In this part I wanted to find out which of 13 crystals that contain zinc has a mean nearest-neighbour distance of 2.022 Å, within 0.020 Å. I calculated the mean nearest-neighbour distance for one candidate at a time with PET-OMat-S in UPET.

For every candidate the mean atomic mass was known beforehand, as shown in the table.

\begin{tabular}{lrr}
\hline
candidate & structure & mean atomic mass (u) \\
\hline
Zn2HgTe2S & P3m1 & 103 \\
Zn2GeAsP & P4mm & 62 \\
Zn2CdO3 & P3m1 & 49 \\
ZrZnNi4 & F-43m & 65 \\
Zn2In2Se3S & P4/mmm & 79 \\
Zn3Pt3Sn2 & Pmm2 & 127 \\
ZnBiS & Pnma & 102 \\
ScZn2CuSe4 & I-42m & 69 \\
ZnCd3Se4 & R-3m & 90 \\
ZnGa2CdCu2S6 & P1 & 53 \\
Zr4ZnPt & C2/m & 104 \\
YZnSi & P-62m & 61 \\
ZnGa2Te4 & Aem2 & 102 \\
\hline
\end{tabular}

Since earlier results for crystals that contain zinc show that a higher mean atomic mass mostly means a larger mean nearest-neighbour distance, I used the mean atomic mass to decide where to look next. I began the search with ZnCd3Se4 and obtained 2.811 Å. Because the result was too high, I looked for a lower mean atomic mass and chose ZnGa2CdCu2S6 at 53 u. I got 2.323 Å. Since the result was above the target, I moved to a lower mean atomic mass and tried Zn2CdO3 (49 u), which gave 2.024 Å. So the answer is Zn2CdO3, with 2.024 Å. This took three runs.